**Which of the crystals that contain indium has the wanted Young's modulus**

Which of 8 crystals that contain indium has a Young's modulus of 27.2 GPa, within 3.0 GPa? The Young's modulus is calculated for one candidate at a time with MACE-MPA-0+D3(BJ) in MACE. Earlier calculations give the mean nearest-neighbour distance of every candidate. These values are collected in the following table.

| candidate | structure | mean nearest-neighbour distance (Å) |
|---|---|---|
| GaInCu2O4 | P-3m1 | 1.9151 |
| AlIn3Bi4 | P3m1 | 2.8463 |
| AlIn2Se3 | P1 | 2.5140 |
| GaInSe2 | P-6m2 | 2.5552 |
| AlInAg2O4 | P-6m2 | 2.0712 |
| AlGa3In2Sb5As | Cm | 2.6200 |
| AlInSe2 | Cm | 2.4903 |
| In4SeS3 | R3m | 2.5658 |

Among crystals that contain indium, a larger mean nearest-neighbour distance has in earlier results mostly gone together with a lower Young's modulus. The search draws on this tendency.

For AlGa3In2Sb5As, the first candidate, the calculation yields 61.7 GPa. The next candidate, AlIn3Bi4, has a larger mean nearest-neighbour distance of 2.8463 Å, since the last result was too high. It gives 26.1 GPa. This meets the target of 27.2 GPa within the tolerance. The crystal sought has been found after two runs.